The task is to find the strain along [11-20] under uniaxial stress at which Cs6Cl4O (R-3c) has a volume per atom of 36.964 Å³, to within 0.030 Å³. I use PET-OMAD-S in UPET for the runs. Runs are possible at -1.6, -0.8, 0, +0.8 and +1.6 %, and at no settings outside this list.

The first run, at -0.8 %, gives 37.110 Å³. The value so far is too high. Since stretching a crystal usually gives it more volume, I moved to -1.6 %, which gave 36.972 Å³. The search is complete after two runs, as the result falls within the tolerance.